Finding which of the crystals of three elements reach a wanted effective electron mass

Among 11 crystals of three elements, a crystal with an effective electron mass of 0.28 mₑ is sought, with a tolerance of 0.04 mₑ. Each candidate is calculated in turn, using AM05 in VASP.

Earlier calculations give the band gap of every candidate. These values are collected in the table below.

\begin{tabular}{lr}
\hline
candidate & band gap (eV) \\
\hline
ZrSn3S8 (R-3m) & 0.636 \\
ScNbO4 (Cmmm) & 1.959 \\
BaTiO3 (P4mm) & 1.820 \\
TiSiO4 (F-43m) & 4.050 \\
SiSnC2 (P3m1) & 1.071 \\
Li6SbAs (Amm2) & 0.480 \\
GaAl3N4 (P-43m) & 3.331 \\
BaClF (P4/nmm) & 5.406 \\
Mg3CdO4 (Pm-3m) & 1.126 \\
BaTiO3 (R3m) & 2.388 \\
LaTaO4 (P-4m2) & 1.994 \\
\hline
\end{tabular}

Within crystals of three elements, earlier results show a trend. Those whose band gap is larger mostly have an effective electron mass that is larger. This trend guides which candidate is taken next.

1. The search starts with BaClF, which gives 0.55 mₑ.
2. Since the result is too high, TiSiO4 is chosen next for its smaller band gap of 4.050 eV. It yields 3.71 mₑ.
3. The result for TiSiO4 moved away from the target, against the rule of thumb. The band gap is therefore not all that counts. Since the result lies above the target, a crystal with a smaller band gap is taken next: Li6SbAs, at 0.480 eV, which gives 0.28 mₑ.

With this result, the target of 0.28 mₑ is met within the tolerance. The crystal sought has thus been found.